We searched 9 crystals of space group R-3 for one with a band gap of 5.35 eV, to within 0.20 eV. Candidates were calculated one after the other with WC in GPAW. From earlier calculations, the volume per atom of each candidate is known. We list these values here.

| candidate | volume per atom (Å³) |
|---|---|
| PdSnF6 | 15.8 |
| PdSnBr6 | 27.8 |
| ZnSnO3 | 11.4 |
| LiBiBr6 | 28.8 |
| HfZnO3 | 11.5 |
| Li8PbO6 | 9.4 |
| Si | 17.8 |
| LiNbO3 | 11.1 |
| Li8HfO6 | 9.0 |

In earlier results for crystals of space group R-3, the volume per atom and the band gap mostly move in opposite directions, so that a larger volume per atom goes with a smaller band gap. We use this to pick candidates. We started with ZnSnO3, which gives 1.47 eV. This is too low, so the next candidate should have a smaller volume per atom. We chose Li8HfO6, with a volume per atom of 9.0 Å³, which gives 5.33 eV. The search is complete: this is the crystal being looked for.